## ZrTi2O6 (C2): the biaxial strain in the (100) plane for a given volume per atom

Wanted is the biaxial strain in the (100) plane at which the volume per atom of ZrTi2O6 (C2) comes to 21.796 Å³, give or take 0.030 Å³. The answer comes from calculations with CHGNet 0.3.0 in the chgnet package. Results can be obtained at -1.5, -0.75, 0 and +1.5 % only.

The first run, at -1.5 %, gives 21.376 Å³.

So far the value is too low. It is known that stretching a crystal usually gives it more volume. This points to 0 % as the next setting. The result is 21.790 Å³. This lies within the tolerance. The search ends after two runs.